**Share of Ga replaced by Al and the maximum zone-centre vibration frequency of GaSb (zinc blende)**

PET-OMat-S calculations in UPET locate the share of Ga replaced by Al that gives GaSb (zinc blende) a maximum zone-centre vibration frequency of 328.25 cm⁻¹, within 4.00 cm⁻¹. The available runs cover 0, 25, 50, 75 and 100 % and no settings in between.

Starting at 50 %, the result is 318.84 cm⁻¹. That is too low, and one run does not show which way to go, so the second run uses 75 %. It gives 321.19 cm⁻¹. We need to go further in the same direction and run 100 %, which returns 330.14 cm⁻¹. The result lies within the tolerance, which ends the search after three runs.